At what biaxial strain in the (100) plane does the volume per atom of GeO2 (rutile) reach 9.51 Å³, within 0.02 Å³? We answer this with PET-OMat-S calculations in UPET. Pick from -3.6, -2.4, -1.2 and 0 %. Those are the only settings we can run.

First run: at −1.2 %, we get 9.64 Å³. The last value was too high. Since stretching a crystal usually gives it more volume, the right move is toward −3.6 %. The result there is 9.43 Å³. The linear estimate from the last two runs is about −2.7 %. The nearest setting is −2.4 %. There we get 9.52 Å³. Good, that is within the tolerance. No more runs are needed.